**Tuning the band gap of GaInSe2 (single layer) by strain along a shortest lattice vector under uniaxial stress**

This section finds, by PBEsol calculations in VASP 6.6.1, the strain along a shortest lattice vector under uniaxial stress at which the band gap of GaInSe2 (single layer) comes within 0.010 eV of 1.247 eV. All structures had been relaxed with PBE before these calculations. Calculations are available only at 0, +0.8, +1.6 and +3.2 %.

At +3.2 %, the calculation yields 1.136 eV. Run 1 was placed at a boundary setting and returned a value below the target. All remaining candidates lie on one side of it. The next run, at +0.8 %, returned 1.302 eV. A straight line through the last two results puts the target near +1.60 %. At +1.6 %, the nearest setting available, the value is 1.246 eV. This satisfies the tolerance for the target value 1.247 eV, and the search ends after three runs.